At which pressure does the Fermi velocity of W (bcc) equal 8.64 ×10⁵ m/s, within 0.01 ×10⁵ m/s? Calculations with r2SCAN in the unnamed code settle it. Only 0, 2, 4 and 6 GPa can be used. Other settings are not available for runs.

The first run is at 4 GPa. It gives 8.59 ×10⁵ m/s. That is too low. The direction is not yet known. A second run goes at 0 GPa. It gives 8.49 ×10⁵ m/s. The last two runs define a straight line. It meets the target near 6.0 GPa. The run is made at 6 GPa, the nearest setting, and gives 8.64 ×10⁵ m/s. The result meets the target of 8.64 ×10⁵ m/s within the tolerance. The search stops after three runs.